The objective is an ionisation energy of 4.76 eV for WTe2 (single layer), to within 0.01 eV, by adjusting the biaxial strain in its plane. Each run is a PBEsol calculation in VASP. Calculations are available only at the following settings: 0, +1, +2 and +3 %.

The search begins at +3 %, which gives 4.88 eV. The opening run was placed at the end of the range and returned a value above the target. This leaves candidate settings on one side only. The run at +2 % follows and yields 4.83 eV. Drawing a straight line through the two most recent results gives an estimate of about +0.6 %. At +1 %, the nearest setting available, the value is 4.79 eV. From a straight line through the previous two points, the target should be reached at roughly +0.2 %. The next run, at 0 %, gives 4.75 eV. The result agrees with the target of 4.76 eV within the tolerance, so no further runs are needed.